### How the biaxial strain in the (0001) plane sets the strain normal to the plane of Mg2Zn2SeS3 (P3m1)

The aim here is to find the biaxial strain in the (0001) plane at which Mg2Zn2SeS3 (P3m1) has a strain normal to the plane of −1.06 %, give or take 0.10 %, using calculations with SevenNet-l3i5+D3(BJ) in SevenNet. Any answer has to come from a short list, since runs are available at -1.6, -0.8, +0.8 and +1.6 % and nowhere in between.

We begin at −0.8 %, which yields 0.67 %. Because a crystal that is stretched in a plane usually gets thinner across it, a value that is too high points towards +1.6 %. Running that setting yields −1.40 %. With the target caught between the runs at −0.8 % and +1.6 %, the natural next step is +0.8 %, between the two, which yields −0.69 %. The target of −1.06 % falls in the gap between two neighbouring settings, +0.8 % and +1.6 %, and neither result is within the tolerance. The search therefore stops with +1.6 % as the closest, at −1.40 %. Drawing a straight line between the two results suggests the target would be met at about +1.22 %.